Among 17 crystals that contain magnesium, we seek one with a minimum direct gap of 3.053 eV within 0.100 eV. The calculations use PBEsol as implemented in GPAW, one candidate at a time.

For guidance, the known mean atomic mass of each candidate appears below.

| candidate | mean atomic mass (u) |
|---|---|
| MgBe2H6 (C222) | 5.38 |
| MgZn5Te3S3 (P3m1) | 69.18 |
| Mg5Cd3Te8 (P222) | 92.47 |
| Mg2CdO3 (P3m1) | 34.84 |
| MgCd5Te6 (P3m1) | 112.66 |
| MgZnSeS (R3m) | 50.18 |
| Mg2SbBr (P-6m2) | 62.57 |
| Mg3Zn3Te5Se (P3m1) | 82.17 |
| MgAg2SiTe4 (I-4) | 97.32 |
| MgTiAu2Ge2 (R3m) | 101.90 |
| MgCd2HgSe4 (Cm) | 95.70 |
| MgZnCd2Se4 (Cm) | 78.80 |
| LiMgSb (P6_3mc) | 51.00 |
| Mg6WSeO12 (R-3) | 30.03 |
| MgZnO2 (R3m) | 30.42 |
| Mg3ZnO4 (P4/mmm) | 25.29 |
| MgCdHgTe3 (P3m1) | 120.02 |

Earlier results for crystals that contain magnesium show that a higher mean atomic mass mostly goes with a smaller minimum direct gap. This trend guides the choice of candidates. The first candidate is MgTiAu2Ge2. Its minimum direct gap comes out as 0.488 eV. The result undershoots. A lower mean atomic mass should help, so we take Mg2CdO3 (34.84 u). It returns 0.331 eV. Against the rule of thumb, Mg2CdO3 increases the distance to the target. The mean atomic mass is thus not all that counts. Since the value is below the target, we try MgBe2H6, with a lower mean atomic mass of 5.38 u. This gives 5.241 eV. Fitting a straight line to the last two results gives a mean atomic mass of about 18.51 u. Of the candidates left, Mg3ZnO4 lies closest with 25.29 u. The calculation returns 3.524 eV. The last two results define a straight line. It meets the target at a mean atomic mass of roughly 30.75 u. We take MgZnO2 (30.42 u), the nearest candidate left, and obtain 1.608 eV. The value lies below the target, so we move to a lower mean atomic mass. Mg6WSeO12 has 30.03 u and gives 3.014 eV. The search is complete after six runs, as this crystal meets the target within the tolerance.